We look for the share of Mg replaced by Zn that brings the lattice parameter b of MgGeO3 (C2/c) to 9.42 Å, within 0.03 Å, using PBE calculations in VASP. Each candidate setting must come from this list: 0, 25, 50, 75 and 100 %.

A first calculation at 50 % yields 9.20 Å. Too low. To find the direction, we add a run at 75 % and obtain 9.41 Å. That is within the tolerance, so the search stops here.